**A search for a set formation energy across crystals that contain nickel**

The task is to find which of 13 crystals that contain nickel has a formation energy of -0.86 eV/atom, within 0.03 eV/atom. We calculate the formation energy one candidate at a time with LDA in SIESTA 5.4.2. The following table gives the mean nearest-neighbour distance of the candidates, taken from earlier calculations.

| candidate | structure | mean nearest-neighbour distance (Å) |
|---|---|---|
| LiNi3Cu3Sn | Amm2 | 2.471 |
| NiPtGe2 | P2_1/m | 2.381 |
| NiIrSi4 | C2/m | 2.342 |
| NiSiGe | P6_3/mmc | 2.487 |
| Ni2CuSn | F-43m | 2.527 |
| CoNiRu2 | P3m1 | 2.459 |
| Zn2Ni3Sn2 | C2/m | 2.424 |
| Ni3PdSn4 | Pm | 2.530 |
| MgCoNi2C | P4/mmm | 2.010 |
| Ni2TeSe | P4mm | 2.387 |
| NiPtGe2 | Pmc2_1 | 2.387 |
| NiO2 | I4_1/amd | 1.820 |
| FeNiPt2 | Cmmm | 2.596 |

Earlier results for crystals that contain nickel show that a larger mean nearest-neighbour distance mostly goes with a higher formation energy. This guides the choice of the next candidate. We start with NiPtGe2 (Pmc2_1), which gives -0.38 eV/atom. The result exceeds the target. We move to a smaller mean nearest-neighbour distance and take MgCoNi2C (2.010 Å), which yields -0.18 eV/atom. Contrary to the guiding rule, MgCoNi2C lands further from the target. The mean nearest-neighbour distance does not decide the outcome alone, and we go on. To bring the value down, we pick a crystal with a smaller mean nearest-neighbour distance, NiO2 at 1.820 Å. It gives -0.88 eV/atom. NiO2 returns -0.88 eV/atom and meets the target, which closes the search after three runs.